Problem: at which pressure does the minimum direct gap of Rb2Se (antifluorite) reach 2.56 eV, within 0.05 eV? Calculations with PBE in PySCF 2.15.1 answer this. All structures come from an earlier relaxation with r2SCAN, a different method. Only the following settings are available: 0, 1, 2 and 4 GPa.

Run one is made at 0 GPa and gives 2.12 eV. Result of the first run: too low, at an extreme setting. That leaves the settings on one side only. Next: 2 GPa, which gives 2.45 eV.

The last step went the right way but not far enough, so the next run is at 4 GPa, further on. It gives 2.70 eV. Conclusion: no setting meets the target. 2 GPa and 4 GPa are neighbours, and the target of 2.56 eV falls between their results without either coming within the tolerance. Closest is 2 GPa at 2.45 eV, and linear interpolation puts the target near 2.9 GPa.